## Target maximum zone-centre phonon frequency without LO shift of Be2SiSnP4 (I-4): scan in biaxial strain in the (001) plane

For Be2SiSnP4 (I-4), the biaxial strain in the (001) plane is varied until the maximum zone-centre phonon frequency without LO shift is within 2 cm⁻¹ of 601 cm⁻¹. All runs use PBEsol in the unnamed code. Calculations are available only at 0, +1, +2 and +3 %.

A first calculation at 0 % gives 620 cm⁻¹. After the first run, at a boundary setting, the value exceeded the target. The search continues on the one remaining side with +2 %, which yields 597 cm⁻¹. The results at 0 % and +2 % enclose the target. A run at +1 %, between the two, gives 609 cm⁻¹. The search ends without a match. The target 601 cm⁻¹ lies between the results for the adjacent settings +1 % and +2 %, and both are outside the tolerance. +2 % comes closest (597 cm⁻¹). A straight line between the two results gives about +1.7 %.

All runs, in chronological order:

```
strain (%),"max. phonon at Γ, no LO shift (cm⁻¹)"
0,620
2,597
1,609
```